**Search for the strain along [0001] under uniaxial stress at which ZrMoCN (P3m1) reaches a given mean nearest-neighbour distance**

Goal: a mean nearest-neighbour distance of 2.2221 Å for ZrMoCN (P3m1), within 0.0006 Å, by varying the strain along [0001] under uniaxial stress. All runs use PBEsol in VASP. Only the settings -3, -1.5, 0, +1.5 and +3 % are available for runs.

A first run at 0 % yields 2.2143 Å. With the value too low, the search moves toward +1.5 % because stretching a crystal usually moves its atoms apart. That run gives 2.2175 Å.

The linear estimate from the last two runs is about +3.7 %. The next run uses the nearest available setting, +3 %, and gives 2.2217 Å. This is within the tolerance, so the search ends.